## Screening crystals of four elements for a target effective electron mass

Among 11 crystals of four elements, the aim is an effective electron mass of 1.245 mₑ within 0.090 mₑ. Candidates are calculated one after another with PBE in GPAW with local orbitals. From earlier calculations, the band gap of every candidate is already known, as listed below.

```
candidate          band gap (eV)
Be2AlN2Cl (P-6m2)           0.82
ZnCdGe2O6 (R3)              1.57
CdPbSeS (R3m)               0.71
Mg4NbAlO8 (I-4)             3.46
Mg2BeSeS2 (P3m1)            2.40
Si2GeSnO8 (C2)              3.31
InHgAsS3 (Cc)               0.88
KNbCu2Se4 (Ama2)            1.40
MgZnCdS3 (P3m1)             1.59
BiSb3Te5Se (Cm)             0.41
MgTi2GeO6 (R3)              1.68
```

Guiding the choice is a trend seen in earlier results for crystals of four elements: a larger band gap mostly goes with a larger effective electron mass.

The search begins with MgZnCdS3, which gives 0.179 mₑ. For Mg2BeSeS2, chosen for its larger band gap of 2.40 eV after a result that was too low, the calculation gives 0.246 mₑ. The next candidate, Si2GeSnO8, has a larger band gap (3.31 eV), as the last result was too low. It gives 0.714 mₑ. Too low. Moving to a larger band gap, the next choice is Mg4NbAlO8 (3.46 eV), which yields 5.688 mₑ. After four runs, the search ends without a match. The results and the guiding rule place the band gap of the wanted crystal between 3.31 eV and 3.46 eV, but no candidate not yet tried lies in that interval. Closest result: Si2GeSnO8, with 0.714 mₑ.